Calculations with PBE in the unnamed code were made to find at which biaxial strain in the (001) plane the minimum optical phonon frequency of NaGdO2 (I4_1/amd) would come to 71.0 cm⁻¹, with a tolerance of 1.0 cm⁻¹. No settings other than 0, +1, +2 and +3 % could be used for the runs.

A first run was made at +2 %. It gave 84.2 cm⁻¹. The value was too high. Since one run alone did not indicate the direction, a second one followed at +3 %, giving 91.6 cm⁻¹. A straight line through the two most recent runs met the target at roughly +0.2 %. Since 0 % was the nearest available setting, it was taken next. It gave 71.2 cm⁻¹. It fell within the tolerance, so the search stopped at this point.